Which of the 10 crystals of space group P-6m2 has a volume per atom of 18.03 Å³, to within 1.00 Å³? Calculations with r2SCAN+rVV10 in VASP answer this, taking one candidate at a time. Known mean atomic mass of the candidates:

```
candidate  mean atomic mass (u)
HgSnSe2                  119.31
ReTeS                    115.29
VMoP2Cl2                  46.62
ZnSnTe2                  109.82
Al2B2SbN3                 29.92
ScPbPI2                  107.39
YPbPI2                   116.18
ReMoS4                    68.40
HfTaNi6                   88.95
LaPbPI2                  126.18
```

Earlier results for crystals of space group P-6m2 show that those with a higher mean atomic mass mostly have a larger volume per atom. This guides the choice of the next candidate.

Calculation begins with ReTeS, which gives 21.37 Å³.

Too high. Next: ScPbPI2, with a lower mean atomic mass (107.39 u). Result: 39.38 Å³.

Contrary to the guide, ScPbPI2 moves the result away from the target. The mean atomic mass is therefore not the only factor, and the search goes on. Since the value lies above the target, VMoP2Cl2 is chosen for its lower mean atomic mass of 46.62 u. It yields 17.18 Å³.

With this result the crystal matches the target of 18.03 Å³ within the tolerance, and the search stops.